At which share of Rb replaced by K does the volume per atom of Rb2ClF (Pma2) come to 30.719 Å³? The tolerance is 0.200 Å³. To answer this, I ran PET-MAD-S 1.6 calculations in UPET. Results can be computed for 0, 25, 75 and 100 %, but not for any other setting.

At 100 %, the first run gives 26.786 Å³. The first result, taken at the outermost setting, was under the target. The search can only move one way from there, so 75 % followed, giving 27.887 Å³. A straight line through the last two runs reaches the target at about 11 %. The nearest available setting is 0 %. It gives 31.391 Å³. The last two runs define a straight line. This line reaches the target at roughly 14 %. The run at the nearest setting, 25 %, gives 30.644 Å³. The result matches 30.719 Å³ within the tolerance. So the search stops after four runs.